## Using the biaxial strain in its plane to reach a given band gap for Sb2Te2Se (single layer)

Using Quantum ESPRESSO 7.5 with revPBE, we search for the biaxial strain in its plane at which the band gap of Sb2Te2Se (single layer) equals 0.63 eV within 0.01 eV. Calculations are possible at 0, +0.5, +1 and +2 %, but not at any setting in between.

At 0 %, the first calculation gives 0.79 eV.

At the extreme setting the value is too high. With no setting further out to try, the search has to continue on the opposite side, and +0.5 % is the next candidate. Its result is 0.75 eV.

From a straight line through the two most recent points, the target lies near +2.00 %. At +2 %, the nearest available setting, the result is 0.62 eV.

This is within the tolerance, so the search stops here.